# Search over strain along [100] under uniaxial stress for a prescribed uniaxial stress of Al2SbP (P-4m2)

Objective: find the strain along [100] under uniaxial stress at which the uniaxial stress of Al2SbP (P-4m2) reaches 1.52 GPa within 0.20 GPa. Each run is a PBE calculation in GPAW 26.7.0. Runs are available only at the following settings: -2.4, -1.2, +1.2 and +2.4 %.

Run 1, at +1.2 %: 1.13 GPa. The current result is too low. It is known that more stretching needs more tensile stress. Accordingly, +2.4 % is chosen next. Result: 2.21 GPa. Result of the search: no suitable setting. The target value 1.52 GPa lies between the results for the neighbouring settings +1.2 % and +2.4 %. Of these, +1.2 % is closer, at 1.13 GPa. Interpolating linearly between them places the target near +1.6 %.